Finding the biaxial strain in the (100) plane that gives Sc2AlGa (Cmmm) the wanted Fermi velocity

For Sc2AlGa (Cmmm), the aim was to find the biaxial strain in the (100) plane at which the Fermi velocity reaches 3.12 ×10⁵ m/s, to within 0.01 ×10⁵ m/s. The calculations were made with PBE in FLEUR. The calculations can only be carried out at 0, +0.8, +1.6 and +2.4 %, so the answer is limited to these settings.

The calculation at 0 %, the first of the series, gave 3.14 ×10⁵ m/s. With the extreme setting of the first run giving too high a result, every remaining candidate lay on a single side of it. Of these, +1.6 % was tried next, and the calculation returned 3.09 ×10⁵ m/s. A linear estimate based on the last two runs gives about +0.64 %, so I took the nearest available setting, +0.8 %. It gave 3.12 ×10⁵ m/s. With this result the target is met within the tolerance, after three runs.